# Volume per atom of Al2In4AsPN4 (Cm) as a function of strain along [010] under uniaxial stress

Question: at which strain along [010] under uniaxial stress does the volume per atom of Al2In4AsPN4 (Cm) reach 16.85 Å³, within 0.01 Å³? We answer this with LDA calculations in CP2K. Only the settings 0, +1, +2 and +3 % are available for runs.

The search begins at +1 %, with a result of 16.80 Å³.
The search stands at a value that is too low. It is known that stretching a crystal usually gives it more volume. Following that, the next setting is +2 %. It gives 16.86 Å³.
This matches 16.85 Å³ within the tolerance. No further runs are needed.
For exactly 16.85 Å³, interpolation gives a setting of about +1.83 %.